For PbI2 (CdI2 type), the biaxial strain in the plane normal to [001] is sought at which its shortest interatomic distance comes to 3.236 Å, within 0.002 Å, by means of r2SCAN+rVV10 calculations performed with the unnamed plane-wave code. Calculations are available only at -4.79, -4.2, -0.64, 0, +0.91, +3.91 and +4.47 %, so the answer can be given only in terms of these settings.

The search begins at +3.91 %, where the calculation yields 3.263 Å. The value obtained so far is too high, and since stretching a crystal usually moves its atoms apart, the next run was placed at +0.91 %, which gave 3.242 Å.

Drawing a straight line through the two most recent runs places the target at roughly +0.05 %, so the next run is made at the nearest available setting, 0 %, and gives 3.236 Å. With this value inside the tolerance, the search is complete, having taken three runs in total.

The runs described above are collected in the table below, in the order in which they were carried out.

| strain (%) | shortest distance (Å) |
|---|---|
| 3.91 | 3.263 |
| 0.91 | 3.242 |
| 0 | 3.236 |